The question is which of 11 crystals that contain nitrogen has a density of 7.3 g/cm³, within 0.5 g/cm³. The density is calculated with RPBE+D4 in VASP, one candidate at a time.

The candidates and their known mean atomic masses are as follows.

| candidate | structure | mean atomic mass (u) |
|---|---|---|
| Nb2N | P-3m1 | 67 |
| AlN | zinc blende | 20 |
| BN | zinc blende | 12 |
| BN | wurtzite | 12 |
| TaN | NiAs type | 97 |
| AlN | wurtzite | 20 |
| GaN | rock salt | 42 |
| TaN | rock salt | 97 |
| BN | R3m | 12 |
| ZrBrN | Pmmn | 62 |
| Ta2N | CdI2 type | 125 |

In earlier results for crystals that contain nitrogen, the density was mostly higher where the mean atomic mass was higher. I took this as the guide for the search.

For BN (zinc blende), the first candidate, the result is 3.5 g/cm³. The value is too low, so a higher mean atomic mass is needed. GaN, at 42 u, gives 7.5 g/cm³. This crystal is the one being sought, so the search ends after two runs.